### Searching films that contain aluminium for a wanted ionisation energy

The goal is an ionisation energy of 5.4 eV, within 0.1 eV. The candidates are 12 films that contain aluminium. We compute them one by one using PBEsol in VASP 6.6.1. Here is the band gap of each candidate. We know these from earlier calculations.

| candidate | crystal structure | film | band gap (eV) |
|---|---|---|---|
| InAlN2(010) | Cm | 8.3 Å | 1.09 |
| Al2Se3(010) | Cc | 6.7 Å | 1.91 |
| AlGaAsN(11-20) | R3m | 7.1 Å | 0.42 |
| Al2Si2O7(001) | C2/c | 8.8 Å | 4.75 |
| Al2PN(11-20) | R3m | 3.5 Å | 2.66 |
| AlInO3(11-20) | R3c | 5.2 Å | 1.64 |
| Al3Ga2As4P(100) | I-4m2 | 6.0 Å | 0.17 |
| AlAs(10-10) | wurtzite | 6.9 Å | 1.52 |
| Al3AsP2(100) | Imm2 | 3.9 Å | 2.09 |
| Al2BAsP2(100) | Imm2 | 7.3 Å | 0.88 |
| Y2AlInN4(11-20) | P3m1 | 7.2 Å | 1.23 |
| ScAl2InO6(010) | P2_1/c | 7.7 Å | 2.36 |

Earlier results for films that contain aluminium show a trend. Those with a larger band gap mostly have a higher ionisation energy. We use this to guide the choice.

1. The first candidate is Al3AsP2(100). Its ionisation energy comes out at 5.9 eV.
2. Above target. We go to Y2AlInN4(11-20), with its smaller band gap of 1.23 eV, and get 3.8 eV.
3. Fit a line through the two latest results. It suggests a band gap of roughly 1.89 eV. Among the rest, Al2Se3(010) is closest with 1.91 eV. That gives 5.8 eV.
4. Draw a straight line through the last two results. It puts the target at a band gap of about 1.77 eV. Of the crystals left, AlInO3(11-20) comes nearest, at 1.64 eV. It gives 6.5 eV.
5. That is a step back. AlInO3(11-20) moved away from the target, against the trend. So the band gap alone does not decide it. With the result too high, AlAs(10-10) follows, having a smaller band gap of 1.52 eV. It gives 5.4 eV.

This meets 5.4 eV within the tolerance. So the search has found its crystal.